This search looks for the share of Ga replaced by In that gives Ga3AlN4 (Pmc2_1) a volume per atom of 12.84 Å³. The tolerance is 0.20 Å³. Each run uses MACE-MPA-0 in MACE. Settings are fixed in advance. They are 0, 50, 83.3 and 100 %, and runs are possible at these only.

The first run is at 83.3 %. It gives 13.96 Å³.

That is too high. The direction is not yet known. A second run goes at 0 %. It gives 11.44 Å³.

The last two runs suggest, on a straight line, a setting of about 46 %. The nearest available one is 50 %. At 50 %, the value is 12.83 Å³.

The run at 50 % gives 12.83 Å³. That meets the target of 12.84 Å³. The search took three runs.